## Screening of crystals with the wurtzite structure for a target minimum optical phonon frequency

A minimum optical phonon frequency of 60 cm⁻¹, within 2 cm⁻¹, is sought among 8 crystals with the wurtzite structure. For this purpose, the candidates are calculated individually with SevenNet at the SevenNet-l3i5+D3(BJ) level. The following table lists the mean nearest-neighbour distance of the candidates as determined in earlier calculations.

```
candidate  mean nearest-neighbour distance (Å)
GaP                                      2.356
AlAs                                     2.450
GaAs                                     2.455
ZnO                                      1.989
GaSb                                     2.626
InN                                      2.170
CdS                                      2.540
CdTe                                     2.827
```

For crystals with the wurtzite structure, a larger mean nearest-neighbour distance has been found in earlier results to go mostly with a lower minimum optical phonon frequency, and the selection was guided accordingly. For GaP, the first candidate, the minimum optical phonon frequency is calculated to be 81 cm⁻¹. A crystal with a larger mean nearest-neighbour distance is required because the result lies above the target. CdS, with a mean nearest-neighbour distance of 2.540 Å, is calculated next and gives 34 cm⁻¹. A straight line through the last two results places the target at a mean nearest-neighbour distance of about 2.438 Å. Of the remaining candidates, AlAs (2.450 Å) comes closest and gives 73 cm⁻¹. From a linear estimate, a mean nearest-neighbour distance of about 2.480 Å is expected to give the target. The calculation is therefore performed for GaAs (2.455 Å), the closest remaining candidate, giving 59 cm⁻¹. This is within the tolerance of the target, 60 cm⁻¹, and this crystal is therefore identified as the one sought. The search ended after four runs.